# A target density among crystals that contain selenium

We search 11 crystals that contain selenium for a density of 8.2 g/cm³, within 0.1 g/cm³, calculating one candidate after another with PET-OMAD-S as implemented in UPET.

For guidance, the table below gives the known mean atomic mass of every candidate.

\begin{tabular}{lrr}
\hline
candidate & structure & mean atomic mass (u) \\
\hline
Mg3Zn3Se5S & Cm & 58 \\
Be3Cd3Se5S & P3m1 & 66 \\
CuAsSe2 & P-4m2 & 74 \\
Zn2SeO & P-4m2 & 56 \\
Zn2PbSe2S & P-3m1 & 88 \\
Sn2TeSe & R-3m & 111 \\
Pb4Se3S & P4/mmm & 137 \\
Ta2Se3 & P2\_1/m & 120 \\
TlSbSe2 & R-3m & 121 \\
Sn3PbSe4 & Pm-3m & 110 \\
MgAg2SnSe4 & I-42m & 84 \\
\hline
\end{tabular}

For crystals that contain selenium, a higher mean atomic mass has mostly gone along with a higher density in earlier results. That trend guides which candidate to try.

The search opens with Zn2SeO, and its density is 5.7 g/cm³. Too low, so a higher mean atomic mass is called for. The next choice is MgAg2SnSe4, at 84 u, and it yields 5.2 g/cm³. This moves away from the target despite the rule of thumb, a reminder that the mean atomic mass is only a rough guide. We continue with MgAg2SnSe4 set aside. With the result below the target, we try Pb4Se3S, whose mean atomic mass of 137 u is higher. Its result is 8.2 g/cm³. It therefore matches the target of 8.2 g/cm³, and the search is complete.